This memo describes a search for the pressure at which HfTaC2 (P4/mmm) has a Fermi velocity of 8.042 ×10⁵ m/s, with a tolerance of 0.010 ×10⁵ m/s. The calculations use PBE in GPAW. Calculations are available only at the following settings: 0, 5, 10, 15 and 20 GPa.

At 5 GPa, the initial run gives 7.931 ×10⁵ m/s. With the value too low and only one run available, the correct direction is unknown. A run at 10 GPa gives 7.988 ×10⁵ m/s.

A linear estimate from the last two runs places the target near 14.7 GPa. The run is therefore made at 15 GPa, the closest available setting, and gives 8.038 ×10⁵ m/s. The result agrees with the target of 8.042 ×10⁵ m/s within the tolerance, so no further runs are needed.